## Screening crystals that contain tin by maximum zone-centre phonon frequency without LO shift

Among 10 crystals that contain tin, we look for one with a maximum zone-centre phonon frequency without LO shift of 654 cm⁻¹, to within 20 cm⁻¹. Each candidate is calculated in turn, with MACE-MPA-0 in MACE 0.3.16.

For reference, these are the volumes per atom of the candidates from earlier calculations.

| candidate | structure | volume per atom (Å³) |
|---|---|---|
| ZnAu2SnS4 | I-42m | 23.17 |
| NiCuPdSn | Pmmm | 14.55 |
| Zr3Mn3Sn2 | P-6m2 | 19.53 |
| ZnSn5O6 | Cm | 19.36 |
| SnPbBi2O6 | R32 | 17.54 |
| Sr2ZrSnO6 | Amm2 | 14.34 |
| TaSi2SnC2 | Imm2 | 14.84 |
| SnSe | rock salt | 27.62 |
| HfMo2SnO8 | P-4m2 | 10.95 |
| Ag3Au3Sn2 | Amm2 | 19.59 |

We can use a trend from earlier results. For crystals that contain tin, the maximum zone-centre phonon frequency without LO shift is mostly lower where the volume per atom is larger.

We begin with Sr2ZrSnO6, which gives 735 cm⁻¹. Above the target, so we choose TaSi2SnC2, whose volume per atom of 14.84 Å³ is larger, and obtain 665 cm⁻¹. This is the crystal we were looking for, found after two runs.